The search looked for a minimum optical phonon frequency of 36.01 cm⁻¹, within 5.00 cm⁻¹, among 13 crystals of space group R3m. Each candidate was calculated in turn in UPET at the PET-OMAD-S level.

The following table lists the bulk modulus of every candidate, as obtained in earlier calculations.

```
candidate    bulk modulus (GPa)
V2Ru3Ge2                    218
TiRuCN                      259
CdZnS2                       66
ZrHf3Mo8                    181
ZnInPS                       66
TaVMoC2                     258
In2SbAs                      45
Mg3Cd4Se5S2                  51
GaInAs2                      57
NiS                         143
GaInN2                      148
Ga2In5As7                    54
Al3InBAs5                    70
```

The search was guided by a trend seen earlier for crystals of space group R3m: where the bulk modulus was higher, the minimum optical phonon frequency was mostly higher as well. For the first candidate, ZnInPS, the result was 57.31 cm⁻¹. To bring the value down, In2SbAs was calculated next, its bulk modulus being 45 GPa and thus lower. The result was 39.38 cm⁻¹. The search ended here, since this was the crystal that had been sought.